Determination of the biaxial strain in the (10-10) plane that yields a prescribed density of states near the Fermi level in Cr2AlC (P6_3/mmc)

Calculations with r2SCAN in GPAW 26.7.0 are used to find the biaxial strain in the (10-10) plane for which Cr2AlC (P6_3/mmc) attains a density of states near the Fermi level of 0.785 states/eV per atom, to within 0.004 states/eV per atom. The settings considered here are restricted to 0, +1, +2 and +3 %.

The search is begun at 0 %, where 0.729 states/eV per atom is found.

The first calculation used the setting at one end of the range and gave a value below the target. The search was accordingly restricted to the remaining side, where +1 % yielded 0.757 states/eV per atom.

A linear estimate from the last two runs places the target near +2.0 %. The closest setting available is +2 %, and it yields 0.785 states/eV per atom.

With this value, the target of 0.785 states/eV per atom is met within the tolerance, so the search was ended after three runs.